Screening crystals that contain titanium by elastic constant C33

The question is which of 16 crystals that contain titanium has an elastic constant C33 of 249.92 GPa, within 10.00 GPa. We calculate the elastic constant C33 one candidate at a time, with PBEsol in the unnamed code. Earlier calculations give the formation energy of each candidate, as listed below.

```
candidate,structure,formation energy (eV/atom)
TiAl,P4/mmm,-0.41
TiAlWC,P-3m1,-0.43
TiCu,R-3m,0.10
TiTaW2,P4/mmm,-0.01
TiNbB,P3m1,-0.25
Ti2V2Si4As3P,I4mm,-0.63
Ti2Ru3W,P4/mmm,-0.42
ZrTi2WGe4,I-4m2,-0.27
TiNbAl6,P4/mmm,-0.42
Ti3Rh2Mo,P4/mmm,-0.61
Ti3Zn2W,P4/mmm,-0.17
Ti3C2N,P-3m1,-1.29
SrTiO3,I4/mcm,-3.26
Ti2Al5W,P4/mmm,-0.28
TiTaN2,P-3m1,-1.37
TiTaMo,P3m1,-0.09
```

For crystals that contain titanium, earlier results suggest that where the formation energy is higher, the elastic constant C33 is mostly lower. That points us toward the next candidate. First we calculate Ti3Rh2Mo and obtain 340.29 GPa. Since the value is too high, we pick a candidate with a higher formation energy. That is TiTaMo, at −0.09 eV/atom, which yields 263.01 GPa. Treating the last two results as lying on a straight line, we expect the target near a formation energy of 0.00 eV/atom. We take TiTaW2, whose formation energy of −0.01 eV/atom is closest, and get 318.93 GPa. The result for TiTaW2 moved away from the target, against the rule of thumb, so the formation energy is not all that counts. We continue with the search. We are above the target, so we move to a higher formation energy and take TiCu (0.10 eV/atom). The result is 259.33 GPa. The search is complete after four runs, since this crystal meets the requirement.